We ask which of 13 crystals of space group R3m has a band gap of 0.92 eV, within 0.07 eV. The band gap is calculated with PBE+D3 in SIESTA, one candidate at a time. Structural relaxation had been carried out beforehand with PBE+D3(BJ), and these structures were used without change. We start from the mean atomic mass of the candidates, which is known and listed here.

<table>
<tr><th>candidate</th><th>mean atomic mass (u)</th></tr>
<tr><td>CaMgPBr</td><td>43.8</td></tr>
<tr><td>K4PbCS</td><td>58.2</td></tr>
<tr><td>Ga2TeSe</td><td>86.5</td></tr>
<tr><td>K4PbTeC</td><td>71.9</td></tr>
<tr><td>Ga4TeSe2S</td><td>74.6</td></tr>
<tr><td>GaInSeS</td><td>73.9</td></tr>
<tr><td>K4PbSeC</td><td>64.9</td></tr>
<tr><td>CaMgPCl</td><td>32.7</td></tr>
<tr><td>Bi3SbTe6</td><td>151.4</td></tr>
<tr><td>Bi2Sb2Te3Se3</td><td>128.1</td></tr>
<tr><td>Bi2Te2Se</td><td>150.4</td></tr>
<tr><td>CaMgPI</td><td>55.6</td></tr>
<tr><td>SbAsTe2S</td><td>96.8</td></tr>
</table>

Within crystals of space group R3m, earlier results link a higher mean atomic mass to a smaller band gap in most cases, which offers a guide for the search. The first candidate is Bi2Te2Se, and its band gap comes out as 0.40 eV. This is too low, so a crystal with a lower mean atomic mass is chosen next: Bi2Sb2Te3Se3, with a mean atomic mass of 128.1 u. It gives 0.22 eV. For Bi2Sb2Te3Se3, the value moved the wrong way despite its mean atomic mass, which shows that other factors play a part. The search goes on. Since the value is too low, we move to a crystal with a lower mean atomic mass, namely Ga2TeSe at 86.5 u. Its result is 0.36 eV. Being below the target, this result leads us to CaMgPI, which has a lower mean atomic mass of 55.6 u. The calculation returns 1.87 eV. The last two results, joined by a straight line, point to a mean atomic mass of about 75.0 u. We take Ga4TeSe2S, whose mean atomic mass of 74.6 u is closest, and obtain 0.62 eV. Drawing a straight line through the two most recent results, the target corresponds to a mean atomic mass of roughly 70.0 u. Of the candidates left, K4PbTeC (71.9 u) is nearest, and its result is 0.95 eV. This crystal is therefore the one being looked for, and the search stops.